### Finding the biaxial strain in the (0001) plane that gives TiNiO3 (R-3) its target density

We want the biaxial strain in the (0001) plane at which the density of TiNiO3 (R-3) comes to 5.15 g/cm³, give or take 0.01 g/cm³, and we are finding it with PBE in VASP. Only -2.4, -1.2, 0, +1.2 and +2.4 % are open to us as settings for the runs.

We started at 0 % and got 5.01 g/cm³. Our current value is too low, and stretching a crystal usually lowers its density. That tells us which side to search, so the next setting was -2.4 %, giving 5.15 g/cm³. We are now within the tolerance of the target, so no further runs are needed. In total the search took two runs.